### Which of the crystals that contain molybdenum comes closest to a target effective electron mass?

We look for a crystal with an effective electron mass of 0.499 mₑ, give or take 0.020 mₑ, among 13 crystals that contain molybdenum. The calculations use rVV10 in the unnamed code and are done for one candidate at a time. Before the search, we gather the minimum direct gap of each candidate from earlier calculations into a table.

| candidate | structure | minimum direct gap (eV) |
|---|---|---|
| MoTe2 | P6_3/mmc | 0.935 |
| WMo3O12 | Pm | 2.327 |
| MoTe4Br | P-1 | 0.710 |
| WMo3Te4Se4 | Imm2 | 0.929 |
| W3MoSe8 | P-6m2 | 1.142 |
| ZnMoO4 | C2/c | 2.650 |
| Mo4Te3Se4S | Pm | 0.786 |
| WMoO6 | Pmn2_1 | 2.236 |
| Mo4Te7Se | Pm | 0.781 |
| WMoTe4 | P-6m2 | 0.831 |
| WMoO6 | P2_1/m | 2.224 |
| MoSe2 | R3m | 1.381 |
| W2MoS6 | P3m1 | 1.408 |

Among crystals that contain molybdenum, a larger minimum direct gap mostly goes with a larger effective electron mass, according to earlier results. This helps us choose the next candidate. A calculation for MoSe2 comes first and yields 0.650 mₑ. Since the value is too high, we look for a smaller minimum direct gap. W3MoSe8, at 1.142 eV, gives 0.588 mₑ. Drawing a straight line through the last two points, we expect the target near a minimum direct gap of 0.799 eV. The closest remaining candidate is Mo4Te3Se4S, at 0.786 eV, which yields 0.654 mₑ. Contrary to the rule of thumb, Mo4Te3Se4S takes us further from the target. Other factors besides the minimum direct gap must play a role, and we carry on. We are above the target, so we move to MoTe4Br, with a smaller minimum direct gap of 0.710 eV. Its result is 0.482 mₑ. This is the crystal we were looking for, so the search ends after four runs.